At which pressure does the change in volume per atom of CaCN2 (R-3m) come to -7.87 %, within 0.30 %? Calculations with PBE in CP2K answer this. Calculations can be run only at the following settings: 2, 4, 6 and 8 GPa.

Starting at 8 GPa, the calculation gives -9.72 %. The starting setting sat at the edge of what is available, and the value it produced is too low. That leaves only settings on one side. Running 6 GPa next gives -7.71 %. This meets the tolerance, and no further runs are needed. By interpolation between the runs, the setting for exactly -7.87 % is about 6.16 GPa.